**Which pressure yields the wanted lattice parameter a in Ni3Pt2Si3Ge2 (P3m1)**

Which pressure gives Ni3Pt2Si3Ge2 (P3m1) a lattice parameter a of 3.5910 Å? A deviation of up to 0.0060 Å is accepted. The lattice parameter a is calculated with PBEsol in VASP 6.6.1. Only 0, 3, 6 and 12 GPa are open to calculation.

At 0 GPa, the result is 3.6589 Å.

The value so far is too high. Since pressure usually shortens the lattice parameters, the next setting is 6 GPa. It gives 3.5905 Å.

Close enough to the target of 3.5910 Å. The search ends after two runs.